The task: find the share of Sb replaced by As that gives Al5Ga3Sb8 (Cm) a lattice parameter a of 13.91 Å, within 0.06 Å. We use r2SCAN in VASP. The available runs use 0, 12.5, 62.5, 75 and 100 %, and nothing lies in between.

At 12.5 %, the first calculation yields 14.96 Å. Too high, and with only one run we cannot yet choose a direction. At 0 %, the second run yields 15.11 Å.

The direction is wrong, so we switch sides and calculate at 62.5 %. The result is 14.37 Å. The last step goes the right way but not far enough, so we move on to 100 %. It gives 13.90 Å. This lies within the tolerance, so the search stops after four runs.